Goal: a band gap of 7.82 eV for Al2O3 (R-3c), within 0.01 eV, by varying the strain along [1-100] under uniaxial stress. All runs use mBJ in VASP. All calculations use structures relaxed earlier with r2SCAN. Calculations can be run at -1.6, -0.8, 0, +0.8 and +1.6 % and at no other settings.

At 0 %, the first calculation gives 7.99 eV. The value is too high. With only one run the direction is unknown, so the next run probes -1.6 % and gives 8.08 eV. Wrong direction. Switching to the other side, the run at +0.8 % gives 7.90 eV. The linear estimate from the last two runs is about +1.87 %. The next run uses the nearest available setting, +1.6 %, and gives 7.82 eV. With this result inside the tolerance, the search for 7.82 eV is complete.